The question is which of the 8 crystals of space group P3m1 reaches a band gap of 0.6 eV within 0.1 eV. Each candidate gets its own calculation with LDA in PySCF 2.15.1. Before these calculations, all crystal structures had been relaxed with PBE.

For all candidates the mean atomic mass is known in advance.

```
candidate,mean atomic mass (u)
GaBPN,31.38
InBPN,42.65
GaAlN2,31.18
AlGa5P6,46.79
Si3Ge5,55.93
AlBPN,20.69
LiGaO2,27.17
SiGe3,61.49
```

For crystals of space group P3m1, earlier results link mean atomic mass and band gap. A higher mean atomic mass usually comes with a smaller band gap. The next candidate is chosen on this basis.

1. The first candidate is AlBPN. Its band gap comes out at 1.3 eV.
2. The value is too high. So the next pick is GaBPN, whose mean atomic mass is higher, at 31.38 u. It gives 0.4 eV.
3. By a straight line through the last two results, the target lies near a mean atomic mass of 29.00 u. LiGaO2 comes closest among the rest (27.17 u) and gives 0.6 eV.

This crystal is the one sought. No further candidates need checking.